The question is at which pressure the volume per atom of Mo5SiB2 (I4/mcm) reaches 12.38 Å³, within 0.02 Å³. We answer it with r2SCAN calculations in GPAW. Runs exist for 0, 2.5, 5, 7.5 and 10 GPa. Those are the only settings we can pick from.

The first run, at 0 GPa, gives 12.60 Å³.

The current value is too high. It is known that pressure lowers the volume per atom. Following that, the next setting is 5 GPa, with a result of 12.38 Å³. So the result falls within the tolerance, and the search is finished after two runs.